For K3AuGe4 (Pmmn), the share of Ge replaced by Si giving a formation energy of -0.2359 eV/atom, within 0.0020 eV/atom, was sought. The runs used r2SCAN in VASP. Runs were available for 0, 37.5, 62.5, 75 and 100 %, and only for these.

The run at 62.5 % came first and yielded -0.2429 eV/atom. Since the result was too low and a single run gave no direction, a second run followed at 0 %. The result was -0.3155 eV/atom. Since the last change went in the wrong direction, the search turned to 75 %. The result was -0.2311 eV/atom. The search ended without a setting within the tolerance. Settings 62.5 % and 75 %, which were neighbours, gave results on either side of -0.2359 eV/atom. 75 % came closest with -0.2311 eV/atom. Linear interpolation between them placed the target at about 70 %.